### Shear strain between [001] and [110] required for a target band gap in GaSb (zinc blende)

The task is to find the shear strain between [001] and [110] at which the band gap of GaSb (zinc blende) reaches 1.003 eV, within 0.010 eV. This is determined by calculations with HISS in the unnamed code. The calculations were performed on structures previously relaxed with r2SCAN. Calculations are available only at the following settings: 0, +1.2, +2.4 and +3.6 %.

Run 1 at +3.6 % gives 0.873 eV. Starting from an end setting gave a result that is too low. The search therefore proceeds in the one direction left open, to +2.4 %, where the result is 1.004 eV. The deviation from the target is within the tolerance, which ends the search.